At which pressure does the mean nearest-neighbour distance of TiAl3 (I4/mmm) reach 2.635 Å, within 0.003 Å? This section answers the question with PBEsol calculations in the unnamed plane-wave code. Calculations are available only at 0, 3, 6 and 9 GPa.

The first run, at 0 GPa, gives 2.698 Å.

So far the value is too high. It is known that pressure usually brings the atoms closer together. The next run accordingly used 3 GPa and obtained 2.675 Å.

A straight line through the last two runs reaches the target at about 8.2 GPa. The nearest available setting is 9 GPa, which gives 2.637 Å.

This satisfies the tolerance around the target 2.635 Å, and the search concludes after three runs.